We look for the biaxial strain in the (100) plane at which the maximum zone-centre phonon frequency without LO shift of Al3InSb4 (Pmm2) reaches 324.8 cm⁻¹ within 0.5 cm⁻¹, and answer this with PBE calculations in VASP. The available settings are -2.25, -1.5, -0.75 and 0 %, and no others.

We start at 0 % and obtain 315.8 cm⁻¹. A first result below the target at the outermost setting leaves only one direction open. The search therefore turns to −0.75 % and finds 318.9 cm⁻¹.

A straight line through the two latest results crosses the target near −2.18 %. We therefore calculate at −2.25 %, the nearest setting, and get 324.9 cm⁻¹. This is close enough to the target of 324.8 cm⁻¹, which ends the search after three runs.